I search 11 crystals that contain sulfur for an electronic permittivity of 4.86, within 0.10, calculating each candidate in turn with PBEsol in VASP 6.6.1. From earlier calculations I already have the band gap for every candidate:

```
candidate	structure	band gap (eV)
Na2MgSeS	I2_12_12_1	2.42
Ag6AsPS6	R3	0.95
MgCdSeS	Cm	1.50
Cs4SnS4	P-43m	2.32
BaNa2SiS4	I-42m	2.85
Li4SeS	R-3m	2.83
CsKS3	Cmc2_1	1.39
ScGaAg2S4	I-42m	1.33
Li2VCuS4	P-42m	1.23
Mg4TeS3	Cm	1.82
Mg2ZnCdS4	R-3m	1.23
```

The choice follows what earlier results show for crystals that contain sulfur, namely that the electronic permittivity tends to fall as the band gap rises.

I start with ScGaAg2S4, which gives 7.09.

The result is above the target. Next is Na2MgSeS, with a larger band gap of 2.42 eV, which gives 3.74.

Below the target. A crystal with a smaller band gap comes next, Mg4TeS3 with 1.82 eV, giving 4.60.

From the last two results, a linear estimate puts the target at a band gap of about 1.64 eV. Among the remaining crystals, MgCdSeS is closest with 1.50 eV. It gives 5.50.

No untried candidate has a band gap in the window from 1.50 eV to 1.82 eV, which is where the results and the search rule point. I therefore end the search after four runs. The nearest value came from Mg4TeS3: 4.60.